# Tuning the volume per atom of HfMoN2 (P-3m1) by biaxial strain in the (0001) plane

To find the biaxial strain in the (0001) plane giving HfMoN2 (P-3m1) a volume per atom of 10.84 Å³ (tolerance 0.03 Å³), a series of PET-OMat-S calculations was run in UPET 0.3.1. Settings other than -4.5, -3, -1.5 and 0 % cannot be run.

At 0 %, the calculated value is 11.04 Å³. The current result is too high. Since stretching a crystal usually gives it more volume, the next run uses -3 %, on the side this indicates. It gives 10.64 Å³. A straight line through the last two runs reaches the target at about -1.5 %. The nearest available setting is -1.5 %, which gives 10.85 Å³. The result is within the tolerance, so no further runs are needed. Total: three runs.